The task was to determine at which biaxial strain in its plane Bi3SbTe6 (single layer) has a band gap of 0.780 eV to within 0.009 eV. I answered it with PBEsol runs in GPAW. Only the settings 0, +0.5, +1 and +2 % are open to me for calculations.

At 0 %, the first result was 0.821 eV. I started at the end of the available range and got a value that was too high. That leaves only the settings on one side, and I continued with +1 %, which gave 0.726 eV. The linear estimate from the two latest runs is +0.43 %. Taking the nearest setting, +0.5 %, I obtained 0.781 eV. The result lies within the tolerance of the target, so no further runs are needed.